Sought: the biaxial strain in the (010) plane that gives PtIrSiGe (Pm) a density of 13.32 g/cm³ ± 0.01 g/cm³. Method: PET-OMAD-S. Program: UPET. Calculations are available only at -1.5, -0.75, 0, +0.75 and +1.5 %.

The search begins at 0 % with a result of 13.42 g/cm³. The result is too high. The next setting, +0.75 %, was taken on the side indicated by the fact that stretching a crystal usually lowers its density. It gave 13.37 g/cm³.

By a linear estimate from the two latest runs, the target lies at about +1.50 %. The run is made at +1.5 %, the nearest possible setting, and gives 13.32 g/cm³. This is within the tolerance of the target, and the search ends.

Below, each run described above appears in the order it was made.

| strain (%) | density (g/cm³) |
|---|---|
| 0 | 13.42 |
| 0.75 | 13.37 |
| 1.5 | 13.32 |